# Selection among crystals of space group P-42_1m by formation energy

Here the aim was a formation energy of −0.99 eV/atom, within 0.07 eV/atom, among 9 crystals of space group P-42_1m. Each candidate was calculated in turn at the PBE level in SIESTA.

For every candidate, the mean atomic mass is available beforehand, as listed below.

| candidate | mean atomic mass (u) |
|---|---|
| TaWO4 | 71 |
| NbWO4 | 57 |
| Hf4CN | 123 |
| TiNbO4 | 34 |
| HfTiO4 | 48 |
| RuWO4 | 58 |
| WMoO4 | 57 |
| IrWO4 | 73 |
| BaLi2SnSe4 | 73 |

The choice of the next candidate was based on earlier results for crystals of space group P-42_1m, in which a higher mean atomic mass mostly accompanies a higher formation energy.

With HfTiO4 as the first candidate, the formation energy is −3.30 eV/atom.

Being too low, the value calls for a higher mean atomic mass. For IrWO4, with 73 u, the result is −1.35 eV/atom.

Next, Hf4CN was chosen for its higher mean atomic mass of 123 u, since the previous value was too low. It yields −1.02 eV/atom.

The search among crystals stopped here, with the sought crystal identified after three runs.